A worked example: screening crystals of four elements by band gap

Our goal is a crystal with a band gap of 3.52 eV, within 0.04 eV, chosen from 12 crystals of four elements. The calculations use B3LYP in VASP, and we run them for one candidate at a time. The atomic positions and cell shapes come from an earlier relaxation with LDA. We already know the mean atomic mass of every candidate. It is shown in the table below.

```
candidate,mean atomic mass (u)
Hf2TeSO2 (P2_1),91.4
ScAl2GaO6 (R3),26.5
Al3GaAsP3 (R3m),39.8
AlGaInN3 (P2_1),42.3
HfSi4GeN8 (R3m),34.0
ScInCu2O4 (C2/m),43.9
ScAl2InN4 (Pmmm),33.7
Ba2ZrTiO6 (P4/mmm),51.0
BaTi2PbO6 (Fm-3m),53.6
GaInAsP (R3m),72.6
Be2Cd2SeS3 (Pmm2),52.2
Zr2TeSO2 (P2_1),62.4
```

Earlier results for crystals of four elements show that those with a higher mean atomic mass mostly have a smaller band gap. We can use this to guide our choice among the candidates.

Our first choice is Al3GaAsP3, and the calculation gives 2.69 eV.

Too low. So the next pick has a lower mean atomic mass. ScAl2GaO6, with 26.5 u, gives 7.01 eV.

If we draw a straight line through the last two results, it reaches the target at a mean atomic mass of roughly 37.2 u. The closest remaining candidate is HfSi4GeN8 (34.0 u), which gives 3.39 eV.

Joining the last two results with a straight line points to a mean atomic mass near 33.7 u. We choose ScAl2InN4, whose mean atomic mass of 33.7 u is closest, and get 3.55 eV.

This falls within the tolerance, so the search is complete after four runs, and this crystal is our answer.